The question is at which biaxial strain in the (001) plane the effective hole mass of Si5GeN8 (Pm) reaches 1.096 mₑ, within 0.005 mₑ. I answer it with PBE calculations in ABINIT 10.8.3. Only the following settings can be run: -1.5, -0.75, 0, +0.75 and +1.5 %.

The first run, at 0 %, gives 1.109 mₑ. The result lies above the target. To see which way the value moves, I made a second run at -1.5 %. It comes out at 1.197 mₑ. Wrong direction. The next run is at +0.75 %, on the other side, with 1.097 mₑ. That is within tolerance, so I stopped there.